The task is to find, among 9 crystals of three elements, one with a band gap of 3.94 eV within 0.09 eV. Each candidate is calculated in turn with PBEsol+D3 in SIESTA. The crystal structures were relaxed beforehand with another method, PBE+D3(BJ). For all candidates, the mean atomic mass is given below:

```
candidate	structure	mean atomic mass (u)
GaIn3Se4	P3m1	91.26
Mg3Sn5O8	P4mm	49.65
Ga2TeSe	P3m1	86.50
BiSbS3	C2/m	85.38
Ga4Se3S	P-6m2	68.48
Mg3H4O5	P-3m1	13.08
Sn3Se2S4	P-1	71.37
ZnGa2S4	spinel	47.58
ZnGa2S4	I-4	47.58
```

Since earlier results for crystals of three elements mostly pair a higher mean atomic mass with a smaller band gap, this trend directs the search.

For BiSbS3, the first candidate, the calculation gives 0.22 eV.

That is too low, so a crystal with a lower mean atomic mass comes next: Mg3H4O5, with a mean atomic mass of 13.08 u. It gives 3.98 eV.

Since this result meets the target within the tolerance, this crystal is the answer.